Here the question is which of 9 point defects in crystals that contain niobium has a change in volume per atom of 2.6 %, within 0.1 %. To answer it, I calculate the change in volume per atom with rev-vdW-DF2 in VASP 6.6.1, one crystal at a time. I start from the distance to the site's neighbours of each candidate, known from earlier calculations:

| candidate | crystal structure | defect | mean distance to neighbours (Å) |
|---|---|---|---|
| Nb2W2SeS7 | P3m1 | 14.3% Sb | 3.0116 |
| NbMo3Se8 | P-6m2 | S-doped, cell of 36 atoms | 2.4196 |
| NbSe2 | P6_3/mmc | S-doped, cell of 24 atoms | 2.4584 |
| NbWSe4 | P-3m1 | 16.7% Bi | 2.8628 |
| Nb2WMoSe8 | Pmm2 | Cl-doped, cell of 24 atoms | 2.5663 |
| NbMoSe3S | P3m1 | In-doped, cell of 36 atoms | 2.7727 |
| NbS2 | R3m | 8.33% Sb | 2.6354 |
| NbMoSe2S2 | P-6m2 | V-doped, cell of 24 atoms | 2.4937 |
| NbW3Se8 | Pmm2 | 12.5% P | 2.4214 |

For point defects in crystals that contain niobium, earlier results suggest that the change in volume per atom is mostly larger where the distance to the site's neighbours is larger. I let this guide the search. First I calculate Nb2W2SeS7 with 14.3% Sb, which gives 3.0 %. The result lies above the target. Next I take NbWSe4 with 16.7% Bi, with a smaller distance to the site's neighbours of 2.8628 Å, and obtain 2.5 %. This is the crystal I was looking for, so the search ends here.